It is to be determined at which strain along [0001] under uniaxial stress the density of SiGeSn (P3m1) reaches 4.604 g/cm³, within 0.004 g/cm³. This is answered by calculations with GFN1-xTB in tblite. Runs are restricted to the settings -2.4, -1.2, 0, +1.2 and +2.4 %.

Starting at 0 %, the first result is 4.636 g/cm³.

Because stretching a crystal usually lowers its density and the current value is too high, +2.4 % is chosen for the next run. It yields 4.594 g/cm³.

With the target between the values found at 0 % and +2.4 %, the search continues at +1.2 %, where the result is 4.615 g/cm³.

Neither +1.2 % nor +2.4 % gives a result within the tolerance, although the target of 4.604 g/cm³ lies between their results and no setting exists between them. The nearest result is 4.594 g/cm³, obtained for +2.4 %. By straight-line interpolation, the target would be reached at about +1.8 %.